We search 11 crystals that contain gallium for a crystal with a longitudinal speed of sound of 4.3 km/s, accepting deviations up to 0.2 km/s. Each candidate is calculated separately with PET-OMat-S in UPET 0.3.1. To guide the search, we use the mean atomic mass, which is known for each candidate and is shown below.

```
candidate    structure  mean atomic mass (u)
Ga2InBSb4         Pmm2                    94
Y2Sc4GaN7          R3m                    38
AlGa5As4P2          P1                    61
ScAl2GaN4           Pm                    28
AlGa4In3As8         Pm                    78
Sr2GaBiO6        Fm-3m                    55
Al4GaSb2As3        R3m                    65
GaCuHg2Se4         I-4                   106
Al3Ga2As3P2         Cm                    51
GaIn3Sb4           R3m                   113
GaAuO2            R-3m                    75
```

For crystals that contain gallium, earlier results indicate that a higher mean atomic mass mostly comes with a lower longitudinal speed of sound, so the next candidate is picked accordingly.

As the first candidate we take AlGa5As4P2. Its longitudinal speed of sound comes out at 5.2 km/s. To bring the value down toward the target, a crystal with a higher mean atomic mass is chosen next: GaAuO2, at 75 u, which gives 4.8 km/s. By a straight line through the last two results, the target lies near a mean atomic mass of 92 u. Ga2InBSb4 comes closest among the rest (94 u) and gives 3.9 km/s. From the last two results on a straight line, the target lies at about 86 u in mean atomic mass. The run on AlGa4In3As8 (78 u) gives 4.4 km/s. That agrees with the target of 4.3 km/s closely enough, so this is the crystal in question, and the search stops.